The search covers 12 crystals with the zinc-blende structure, with a target isotopically pure lattice thermal conductivity at 300 K of 118 W/(m K) and a tolerance of 10 W/(m K). Calculations are made with PET-MAD-S 1.6 in UPET, one candidate at a time.

The Debye temperature of each candidate is known from earlier calculations and is listed below.

| candidate | elastic Debye temperature (K) |
|---|---|
| BeS | 719.6 |
| InAs | 224.6 |
| ZnSe | 280.5 |
| ZnTe | 225.7 |
| SiGe | 414.6 |
| AlP | 544.9 |
| GaN | 624.1 |
| MgO | 618.7 |
| SiC | 1100.2 |
| MgSe | 259.8 |
| GaAs | 323.7 |
| AlN | 960.5 |

The choice is guided by a trend seen in earlier results for crystals with the zinc-blende structure: the Debye temperature and the isotopically pure lattice thermal conductivity at 300 K mostly rise together.

1. The search starts with BeS, for which 177 W/(m K) is obtained.
2. Since the value is too high, MgO is calculated next for its lower Debye temperature of 618.7 K. The result is 125 W/(m K).

The crystal sought is thus identified after two runs.